Among 10 crystals of space group Amm2 that contain arsenic, I searched for one with a mean nearest-neighbour distance of 2.59 Å, to within 0.01 Å, calculating candidates one by one with SevenNet-l3i5 in SevenNet 0.13.0. I already have the mean atomic mass for all candidates, as follows.

```
candidate	mean atomic mass (u)
B4AsP3	26.39
In4AsP3	78.39
Mn3Fe2RuAs3	66.93
K4Ag2SbAs	71.10
AlIn3As3P	78.40
Ga4AsP3	55.84
Al4AsP3	34.47
Al3InAs3P	56.44
Mn3FeRu2As3	71.95
Ga4Sb3As	89.89
```

Among crystals of space group Amm2 that contain arsenic, a higher mean atomic mass has mostly gone with a larger mean nearest-neighbour distance in earlier results, so I let that guide which candidate to try.

Starting with Al3InAs3P, I obtain a mean nearest-neighbour distance of 2.46 Å. The value falls short, so the next candidate is Mn3Fe2RuAs3, with the higher mean atomic mass of 66.93 u. I get 2.42 Å. The result for Mn3Fe2RuAs3 moved away from the target, against the rule of thumb, so the mean atomic mass is not all that counts. I continue the search. To bring the value up I go to a higher mean atomic mass: AlIn3As3P at 78.40 u gives 2.54 Å. To bring the value up I go to a higher mean atomic mass: Ga4Sb3As at 89.89 u gives 2.58 Å. That matches the target of 2.59 Å, so the search ends here after four runs.